# A target formation energy among crystals that contain lutetium

Among 11 crystals that contain lutetium, a crystal with a formation energy of -1.8177 eV/atom within 0.1000 eV/atom is sought. The formation energy is calculated for one candidate at a time, with MACE-MPA-0 in MACE 0.3.16.

For each candidate, the volume per atom has been obtained in earlier calculations. The values are as follows.

| candidate | structure | volume per atom (Å³) |
|---|---|---|
| LiLu4AlSe8 | F-43m | 26.63 |
| LuAuSn | half-Heusler | 24.40 |
| La2LuScO6 | P4/mmm | 14.30 |
| LuGa3 | Cu3Au type | 18.64 |
| LuTlTeSe | R3m | 31.51 |
| LuGaO3 | I4/mcm | 10.95 |
| Lu3TaO7 | C222_1 | 12.85 |
| Lu4CoNiPt2Sb4 | R3m | 21.68 |
| LuScAl2O6 | P-3m1 | 10.97 |
| LiLu4AlS8 | F-43m | 22.98 |
| LaLuTi2O6 | P4/mmm | 11.89 |

The choice is guided by earlier results for crystals that contain lutetium, in which a larger volume per atom mostly came with a higher formation energy. The search starts with Lu3TaO7, which gives -3.6316 eV/atom. As the last value lies below the target, LiLu4AlS8, with a larger volume per atom of 22.98 Å³, follows. It yields -1.8055 eV/atom. The crystal sought is thereby found, and no further candidates are examined.